### Tuning the minimum direct gap of SiGe (Pmma) through the thickness of a hydrogen-capped film with (001) faces

At which thickness of a hydrogen-capped film with (001) faces does the minimum direct gap of SiGe (Pmma) come to 0.792 eV, within 0.050 eV? This is answered with calculations using LDA in SIESTA. The crystal structures had been relaxed with PBEsol before these calculations. The choice is limited to 5.5, 11.1, 16.6 and 22.2 Å, because runs were possible only at these settings.

At 11.1 Å, the first calculation gives 1.071 eV.

Because the value is too high and one run gives no direction, a second calculation is done at 5.5 Å. The result is 1.799 eV.

The last step went the wrong way, so the next run is at 16.6 Å, on the other side. It gives 0.771 eV.

This meets the target within the tolerance, which ended the search.